The aim is to establish the biaxial strain in the (0001) plane for which the minimum direct gap of GaAlN2 (P3m1) lies within 0.01 eV of 2.55 eV. To this end, runs at several settings were made with PBE in VASP 6.6.1. Only the settings 0, +0.75, +1.5 and +2.25 % are accessible to calculation.

Starting at 0 %, one obtains 2.70 eV. The next run uses +0.75 % and gives 2.65 eV. It was chosen because the first run, at a setting at one end of the range, had given a value that was too high, which left only settings on one side. A linear estimate from the last two results places the target near +2.25 %. The run is therefore made at +2.25 %, the closest setting available, and yields 2.43 eV. On a linear estimate from the preceding two runs, the target should be met near +1.43 %. The next run is at +1.5 %, the nearest setting available, and gives 2.56 eV. It agrees with the target of 2.55 eV within the tolerance, which concludes the search.